**Finding the pressure at which AlP (zinc blende) reaches a chosen density**

For AlP (zinc blende), the task is to find the pressure at which the density comes to 2.50 g/cm³, give or take 0.01 g/cm³. The runs were done with PBEsol in Quantum ESPRESSO. One thing to be aware of is that the setting cannot be varied freely. Runs are possible at 0, 1.5, 3 and 6 GPa and at no other values.

Starting at 0 GPa, the value is 2.36 g/cm³. The current result is too low, and pressure raises the density. Putting those two together, the next setting to try was 3 GPa. It gave 2.43 g/cm³. A straight line through the last two runs reaches the target at about 6.0 GPa. The nearest setting available is 6 GPa, which gives 2.50 g/cm³. This result is within the tolerance, which ends the search.